The question is which pressure gives RbZr2InO6 (I-42m) a band gap of 1.79 eV, to within 0.01 eV, and it is answered by PBE calculations in FLEUR MaX-R8.1. Here the available settings are 0, 2, 4 and 6 GPa, and results exist for no others.

We begin at 2 GPa and obtain 1.73 eV. Since the result is too low and a single point gives no direction, a second run at 6 GPa is needed. It yields 1.85 eV. The linear estimate from the last two runs is about 4.0 GPa, so the next run is at the nearest available setting, 4 GPa. It gives 1.79 eV. With this result inside the tolerance, the search is finished.